This section determines which biaxial strain in the (001) plane brings the mean nearest-neighbour distance of YNiC2 (Amm2) to 1.8076 Å within 0.0009 Å, using r2SCAN in GPAW. Calculations are available only at -3, -2, -1 and 0 %.

The search starts at 0 %, where the result is 1.8249 Å. It is known that stretching a crystal usually moves its atoms apart. Given a result that is too high, the search continued with −1 %, which gave 1.8222 Å. Since the last step did not go far enough, the setting is advanced to −3 %, which yields 1.8074 Å. This meets the target 1.8076 Å within the tolerance, and no further run is needed. The runs, interpolated, suggest that exactly 1.8076 Å corresponds to about −2.97 %.